We looked for the pressure that brings the net spin moment per atom of MnFe3CoNi3 (Pmm2) to 1.57 μB (tolerance 0.01 μB), calculating with PBEsol in the unnamed code. Calculations can only be run at the following settings: 0, 3, 6 and 9 GPa.

A first calculation at 0 GPa yields 1.71 μB. Starting from an extreme setting gave a value above the target. That leaves only the settings on one side, and 6 GPa comes next, at 1.63 μB. Drawing a straight line through the last two results suggests about 10.5 GPa. The nearest setting we can use is 9 GPa, giving 1.57 μB. Close enough to 1.57 μB, so the search is complete.